Search for a target maximum zone-centre phonon frequency without LO shift among crystals that contain aluminium

The question considered is which of 9 crystals that contain aluminium reaches a maximum zone-centre phonon frequency without LO shift of 275 cm⁻¹, with a tolerance of 4 cm⁻¹. The maximum zone-centre phonon frequency without LO shift is computed candidate by candidate, with PBEsol in GPAW 26.7.0. Listed below is the mean atomic mass of each candidate, which is known beforehand.

```
candidate      structure  mean atomic mass (u)
Al2Ni              P-3m1                    38
Al2Cu       antifluorite                    39
AlBP2               P3m1                    25
AlGaAu      half-Heusler                    98
NaAlTe2            I-42d                    76
Al4Sb3As           P-43m                    69
Al4GaAs5            Imm2                    55
AlCd2             I4/mmm                    84
AlGaIn2As4          Pmm2                    78
```

For crystals that contain aluminium, earlier results indicate that mean atomic mass and maximum zone-centre phonon frequency without LO shift mostly move in opposite directions. Candidates with a higher mean atomic mass are therefore expected to have a lower maximum zone-centre phonon frequency without LO shift.

The first candidate is Al4GaAs5, with a maximum zone-centre phonon frequency without LO shift of 362 cm⁻¹. The value is above the target. Next comes a crystal with a higher mean atomic mass: NaAlTe2, at 76 u. Its result is 332 cm⁻¹. As the result exceeds the target, the next candidate should have a higher mean atomic mass. AlCd2, with 84 u, yields 272 cm⁻¹. This value lies within the tolerance, which identifies the crystal sought. The search stops after three runs.